# Worked example: searching sheets that contain hafnium for a target energy above the bulk

Our goal is a crystal with an energy above the bulk of 0.289 J/m², allowing 0.008 J/m² either way. There are 12 sheets that contain hafnium to choose from, and each calculation, done with MACE-MPA-0+D3(BJ) in MACE, covers one of them.

Earlier calculations give the mean nearest-neighbour distance for each candidate, as listed here.

\begin{tabular}{lrr}
\hline
candidate & form & mean nearest-neighbour distance (Å) \\
\hline
ZrHfS4 & single layer & 2.5444 \\
Hf2TiSe3S3 & 2 layers & 2.5230 \\
ZrHf2Se6 & single layer & 2.6788 \\
HfCdCl6 & 3 layers & 2.4863 \\
Hf2TiS6 & single layer & 2.4761 \\
Zr3HfSe8 & 2 layers & 2.6782 \\
HfTiN2Cl2 & single layer & 2.1853 \\
Hf4TiSnS12 & 2 layers & 2.5050 \\
HfSnSe2S2 & single layer & 2.6103 \\
ZrHf2Se2S4 & 2 layers & 2.5663 \\
Hf4Se5S3 & 2 layers & 2.5833 \\
HfSe2 & 4 layers & 2.6691 \\
\hline
\end{tabular}

For sheets that contain hafnium, earlier results show the mean nearest-neighbour distance and the energy above the bulk mostly rising together, so a larger mean nearest-neighbour distance suggests a higher energy above the bulk. That guides our choice.

First up is Hf4TiSnS12, with a result of 0.395 J/m². Too high a result points to a smaller mean nearest-neighbour distance, and Hf2TiS6, at 2.4761 Å, is calculated next, yielding 0.398 J/m². The value for Hf2TiS6 went the wrong way. This shows that the mean nearest-neighbour distance is only a rough guide. Since the result exceeds the target, the next candidate has a smaller mean nearest-neighbour distance. This is HfTiN2Cl2 (2.1853 Å), which gives 0.288 J/m². This crystal meets the target, and we have found it after three runs.